## Candidates for a given band gap among crystals of two elements

The question addressed is which of 8 crystals of two elements has a band gap of 4.06 eV, within 0.20 eV. The band gap is calculated one candidate at a time with PBEsol in ABINIT 10.8.3. Before the values were calculated, the structures were relaxed with PBE.

The mean atomic mass of each candidate is already known and is listed below.

| candidate | structure | mean atomic mass (u) |
|---|---|---|
| V3Pt | Pm-3n | 87.0 |
| ZrO2 | P4_2/nmc | 41.1 |
| TiO2 | P4_2/nmc | 26.6 |
| HfO2 | P4_2/nmc | 70.2 |
| InCu | CsCl type | 89.2 |
| AlIn3 | Cu3Au type | 92.9 |
| Si3N4 | I-43d | 20.0 |
| GeO2 | P6_322 | 34.9 |

Earlier results for crystals of two elements show that those with a higher mean atomic mass mostly have a smaller band gap. This trend is used to guide the choice of candidates.

A first calculation was made for InCu, giving 0.00 eV. The value is too low. The search moves to a lower mean atomic mass. For TiO2, with 26.6 u, the result is 2.48 eV. To bring the result up, a candidate with a lower mean atomic mass is needed. The next calculation is for Si3N4, with a mean atomic mass of 20.0 u, and gives 3.91 eV. Since this crystal meets the target, it is taken as the result of the search, which required three runs.